**Finding the strain along [110] under uniaxial stress that gives BP (zinc blende) a desired mean nearest-neighbour distance**

Using SIESTA with PBE+D3(BJ), we looked for the strain along [110] under uniaxial stress at which BP (zinc blende) attains a mean nearest-neighbour distance of 1.957 Å, accepting results within 0.001 Å. Runs are available at -3, -2, -1 and 0 % and at no other settings.

Our first calculation was done at 0 %. It yields 1.966 Å. The value so far is too high. Since stretching a crystal usually moves its atoms apart, the next run moved to -1 %, which gave 1.958 Å. That result lies within the tolerance, and no further runs were needed. The search took two runs in total.